We look for an effective hole mass of 1.436 mₑ, within 0.050 mₑ, among 15 crystals of space group Amm2. Each candidate gets its own PBEsol calculation in VASP 6.6.1.

The table lists the minimum direct gap of each candidate from earlier calculations.

\begin{tabular}{lr}
\hline
candidate & minimum direct gap (eV) \\
\hline
HfTiPb2S6 & 0.95 \\
KYSn2O6 & 2.19 \\
Al3GaP4 & 1.46 \\
Zn3CdTe4 & 0.90 \\
Ag5PS4I2 & 1.31 \\
Li4TaAlO6 & 3.63 \\
Ba2ZrGeO6 & 2.46 \\
Y5GaN6 & 0.75 \\
ZrHf3S8 & 0.68 \\
MgCd3Se2S2 & 1.08 \\
TaVP2O10 & 1.93 \\
Zn3CdSeS3 & 1.03 \\
K2TaVO6 & 2.33 \\
NaAgCl2 & 2.04 \\
Cs2BaSnBr5Cl & 1.89 \\
\hline
\end{tabular}

Among crystals of space group Amm2, those with a larger minimum direct gap mostly have a larger effective hole mass. We use this trend to choose the next candidate.

For the first candidate, HfTiPb2S6, the effective hole mass is 0.590 mₑ.

The result is below the target, so we pick a crystal with a larger minimum direct gap. This is NaAgCl2, with 2.04 eV. It yields 1.465 mₑ.

This is within the tolerance. The search is complete.